Effect of biaxial strain in the (0001) plane on the Fermi velocity of MoP (WC type)

At which biaxial strain in the (0001) plane does the Fermi velocity of MoP (WC type) equal 6.96 ×10⁵ m/s, within 0.03 ×10⁵ m/s? The question is answered by PBEsol calculations in VASP 6.6.1. Results may be obtained at -3, -2, -1 and 0 %, but not at intermediate or other settings.

A first calculation at -2 % gives a value of 6.77 ×10⁵ m/s. The result falls short of the target, but one run does not indicate the direction of change. A second run at -1 % gives 6.55 ×10⁵ m/s.

A straight line through the last two runs reaches the target at about -2.9 %. The nearest available setting, -3 %, gives 6.95 ×10⁵ m/s. As this is within the tolerance of the target value, no further runs were made. The search required three runs.